Among 12 sheets that contain selenium, we look for one with an electron affinity of 4.762 eV, to within 0.090 eV. Calculations use HSE06 in VASP, one candidate per run. The geometries were taken from an earlier relaxation with PBEsol.

We start from the band gap of each candidate, known from earlier calculations:

| candidate | band gap (eV) |
|---|---|
| Sn4TeSe4S3 | 1.36 |
| ZrSnSe3S | 0.44 |
| BiSb3TeSe5 | 1.00 |
| In2Se3 | 2.12 |
| GeSnSb4Te4Se4 | 0.51 |
| Ge4Se3S | 1.37 |
| SrSbSe3 | 2.19 |
| Hf2SnSe3S3 | 1.27 |
| GeSnSb4Se8 | 0.69 |
| Mo3Se2S4 | 2.27 |
| Bi3SbTe4Se2 | 1.16 |
| HfSnSeS3 | 0.86 |

The choice is guided by earlier results for sheets that contain selenium, where a larger band gap mostly went along with a smaller electron affinity.

We start with HfSnSeS3. Its electron affinity comes out as 6.020 eV. The last value is too high. A larger band gap points to Ge4Se3S, at 1.37 eV, which gives 3.109 eV. A straight line through the last two results puts the target at a band gap of about 1.08 eV. Of the remaining candidates, Bi3SbTe4Se2 comes closest, with 1.16 eV, and gives 4.515 eV. The linear estimate from the last two results points to a band gap near 1.12 eV. The nearest remaining crystal is BiSb3TeSe5 (1.00 eV), which gives 4.730 eV. The value is within the tolerance, so the search ends with this crystal after four runs.